Tuning the lattice parameter c of Ga4TeSe3 (P3m1) by adjusting the share of Se replaced by S

We set out to find which share of Se replaced by S gives Ga4TeSe3 (P3m1) a lattice parameter c of 15.736 Å, within 0.020 Å, by calculating with PBE+D3(BJ) in the unnamed code. The choice is limited, as the calculations can be carried out only at 0, 33.3, 50, 83.3 and 100 %.

A first calculation at 50 % comes out at 15.849 Å. That is too high, and a single run does not show which way to go, so a second is made at 33.3 %. It gives 15.896 Å.

A linear estimate from the last two runs points to roughly 90 %, so the next run is at 83.3 %, the nearest available, giving 15.730 Å. Close enough to the target of 15.736 Å, that result ends the search.